For SiC (wurtzite), which pressure gives a phonon-limited hole mobility at 300 K of 127 cm²/(V s) within 1 cm²/(V s)? Calculations with PBEsol in Quantum ESPRESSO decide. Mobilities combine HSE06 bands (VASP) with GGA electron–phonon couplings (Quantum ESPRESSO). The admissible settings are 0, 5, 10 and 20 GPa, and no others.

At 20 GPa, the first run gives 109 cm²/(V s).

Since the first run already sat at an end of the range and came out too low, every remaining candidate lies on one side of it. Next: 10 GPa. Result: 121 cm²/(V s).

Estimate (straight line, last two runs): 5.0 GPa. Available setting closest to it: 5 GPa, with 127 cm²/(V s).

This is close enough to the target, and the search ends here after three runs.